Here we look for the biaxial strain in the (0001) plane at which the density of Ga6In2Se5S3 (P3m1) equals 4.89 g/cm³, within 0.01 g/cm³, based on PET-OMat-S+D3(BJ) calculations in UPET. Runs are available only at the following settings: -2.25, -1.5, -0.75 and 0 %.

The search starts at 0 %, which gives 4.83 g/cm³. Going to -1.5 % is the natural next step, because the value is too low and stretching a crystal usually lowers its density. The run at -1.5 % gives 4.94 g/cm³. A linear estimate based on the last two runs suggests -0.82 %. Since -0.75 % is the nearest setting available, that is where the next run goes. It gives 4.89 g/cm³. That is within the tolerance of the target, so the search ends after three runs in total.